Candidate by candidate, PBEsol calculations in VASP test 11 crystals that contain phosphorus for an effective electron mass within 0.020 mₑ of 0.497 mₑ. Earlier work has calculated the minimum direct gap for all candidates. The table lists them.

| candidate | structure | minimum direct gap (eV) |
|---|---|---|
| SrCa2P2 | P-3m1 | 1.8 |
| GaB5P6 | P31m | 0.9 |
| Al5As4P | R3m | 2.0 |
| Al3CuP2Se2 | P-4m2 | 0.9 |
| NaLi5P2 | P3m1 | 1.6 |
| MgGePN | P3m1 | 1.8 |
| AlGa6As4P3 | R3m | 0.9 |
| AlPO4 | Pnma | 5.5 |
| GaPO4 | P3_121 | 4.7 |
| GaIn4P5 | I-4 | 0.8 |
| Ga4As2PN | I-4 | 0.4 |

For crystals that contain phosphorus, earlier results link the two properties: where the minimum direct gap is larger, the effective electron mass is mostly larger too. That pattern steers the search. The first candidate is GaIn4P5, and its effective electron mass comes out at 0.058 mₑ. Too low. We turn to GaPO4, whose minimum direct gap is larger at 4.7 eV, and obtain 0.500 mₑ. That matches the target of 0.497 mₑ, and the search ends after two runs.